Goal for MoAs2 (C2/m): find the thickness of a film with (100) faces that gives a density of states near the Fermi level of 0.58 states/eV per atom, to within 0.01 states/eV per atom. Runs are done in CP2K at the PBE level. Relaxation of the structures was done separately, with PBEsol, before the runs listed here. The available settings are 4, 7.9, 11.9 and 15.8 Å, and no others can be run.

Beginning with 7.9 Å, the value comes out at 0.64 states/eV per atom. With the value above target, the next run goes to 4 Å to see the trend. It gives 0.66 states/eV per atom. The last step went the wrong way. On the other side, at 11.9 Å, the value is 0.58 states/eV per atom. That is within the tolerance of the target, so the search stops here.